The 12 sheets that contain zirconium are searched for an ionisation energy of 6.21 eV, within 0.05 eV, by calculating one candidate at a time with r2SCAN+rVV10 in VASP 6.6.1. The structures used here are those relaxed with r2SCAN+D3(BJ).

Values of band gap for the candidates, taken from earlier calculations:

| candidate | form | band gap (eV) |
|---|---|---|
| ZrSnS4 | 2 layers | 0.560 |
| ZrMo2O8 | 2 layers | 3.638 |
| Zr3Se2S4 | single layer | 1.253 |
| ZrHfS4 | 3 layers | 1.450 |
| ZrIN | 2 layers | 1.710 |
| ZrHf3Se8 | 2 layers | 0.823 |
| ZrHf4Se10 | 2 layers | 0.820 |
| Zr2HfSnS8 | single layer | 1.290 |
| ZrSe3 | single layer | 0.856 |
| ZrHf3Se3S5 | 2 layers | 0.994 |
| Zr2HfTiSe8 | single layer | 0.427 |
| ZrHfSe4 | single layer | 0.849 |

Among sheets that contain zirconium, those with a larger band gap have mostly had a higher ionisation energy in earlier results, and the choice of candidates follows this.

The search starts with ZrHf4Se10, whose ionisation energy comes out as 5.90 eV. The result is too low, so ZrHf3Se3S5 follows, with a larger band gap of 0.994 eV. It yields 6.24 eV. This crystal meets the target 6.21 eV within the tolerance and ends the search after two runs.